Matching a required substitution energy within antimony-doped crystals that contain sulfur

For 15 antimony-doped crystals that contain sulfur, the substitution energy is computed one by one with PET-OMat-S using UPET 0.3.1, until a value of 1.2 eV within 0.1 eV is found. The change in volume per atom of each candidate is known from earlier calculations and is listed in the following table.

```
candidate     crystal structure                      defect  change in volume (%)
ZnGa2S4                     I-4  Sb-doped, cell of 35 atoms                 3.046
Mg6SeS5                    P3m1  Sb-doped, cell of 48 atoms                 1.120
Zn2Cd2SiGeS8               C2/m  Sb-doped, cell of 56 atoms                 1.292
Cd2SeS                     P3m1  Sb-doped, cell of 36 atoms                 2.084
MgZnSeS                    P3m1  Sb-doped, cell of 48 atoms                 2.105
TaCu3S4                   P-43m  Sb-doped, cell of 32 atoms                 1.092
Zn5HgSe3S3                 P3m1  Sb-doped, cell of 36 atoms                 2.022
Pb4Se3S                    R-3m  Sb-doped, cell of 32 atoms                 0.692
Zn3HgTe2S2                 P3m1  Sb-doped, cell of 48 atoms                -0.086
ReMoTe2S2                  Imm2  Sb-doped, cell of 24 atoms                 6.873
Cr2CdS4                  spinel  Sb-doped, cell of 28 atoms                 1.989
MgHg4S5                     R3m  Sb-doped, cell of 30 atoms                -1.263
AlMo4S8                   F-43m  Sb-doped, cell of 26 atoms                 1.328
Sn2PbSe2S                  P3m1  Sb-doped, cell of 24 atoms                 0.574
BeCd3S4                   P-43m  Sb-doped, cell of 32 atoms                 2.715
```

For antimony-doped crystals that contain sulfur, a higher substitution energy has mostly been found together with a larger change in volume per atom in earlier results, and candidates are chosen on this basis.

The first crystal calculated is Sb-doped ZnGa2S4, with a substitution energy of 2.8 eV. Too high a value calls for a smaller change in volume per atom, and Sb-doped Zn3HgTe2S2, with -0.086 %, is calculated next, yielding 1.2 eV. This crystal is accordingly taken as the one that was looked for, and no further crystals are examined.